# Matching a target bulk modulus within crystals of four elements

Which of 14 crystals of four elements has a bulk modulus of 172.48 GPa, within 7.00 GPa? Bulk modulus is calculated one candidate at a time with LDA in VASP 6.6.1.

From earlier calculations, the candidates have the following formation energies.

| candidate | formation energy (eV/atom) |
|---|---|
| B3SbAsP (P3m1) | 0.083 |
| KLi2BN2 (I4/mmm) | -0.954 |
| Al3In3As5P (P3m1) | -0.322 |
| Ca2TaAlO6 (P4/mmm) | -3.418 |
| BaCaLi2H6 (Fm-3m) | -0.650 |
| Sr2HfTiO6 (P4mm) | -3.678 |
| ScAlCu2O4 (P-3m1) | -2.483 |
| Cs2RbTaSe8 (I-42m) | -0.725 |
| Cs2SnPbI6 (Pmc2_1) | -1.302 |
| Ba2TiRuO6 (P4/mmm) | -2.876 |
| Li3AlGa2O6 (C2/m) | -2.595 |
| SrZr2PbO6 (Fm-3m) | -3.220 |
| NaAlSeS (R3m) | -0.964 |
| CsKCdSe2 (P-4m2) | -0.657 |

For crystals of four elements, earlier results link a higher formation energy mostly to a lower bulk modulus, which guides the next choice.

The first candidate, Cs2SnPbI6, gives 18.38 GPa. That is too low, so the next candidate has a lower formation energy: Ca2TaAlO6, with -3.418 eV/atom. It gives 202.28 GPa. The last two results, joined by a straight line, reach the target at a formation energy of approximately -3.075 eV/atom. The next candidate is therefore SrZr2PbO6 (-3.220 eV/atom), giving 179.80 GPa. To bring the result down, Ba2TiRuO6 was tried, having a higher formation energy of -2.876 eV/atom. It gives 202.22 GPa. With Ba2TiRuO6 the result moved away from the target. So formation energy is not all that counts, and the search continues. To bring the result down, ScAlCu2O4 was tried, having a higher formation energy of -2.483 eV/atom. It gives 173.48 GPa. That meets the target. The search ends with this crystal after five runs.